Si (R-3): steering its maximum zone-centre phonon frequency without LO shift with the pressure

Calculations with PBE in Quantum ESPRESSO 7.5 are used to find the pressure at which the maximum zone-centre phonon frequency without LO shift of Si (R-3) comes to 506 cm⁻¹, within 3 cm⁻¹. The available runs cover 0, 2.5, 5 and 7.5 GPa and nothing in between.

Starting from 0 GPa, the calculation gives 467 cm⁻¹. With the first run at an extreme setting already falling short, the search can move in one direction only. It continues with 2.5 GPa and obtains 487 cm⁻¹. The last two results, joined by a straight line, suggest about 4.9 GPa. At 5 GPa, the nearest setting on offer, the value is 504 cm⁻¹. The value meets the target of 506 cm⁻¹ within the tolerance. The search is complete after three runs.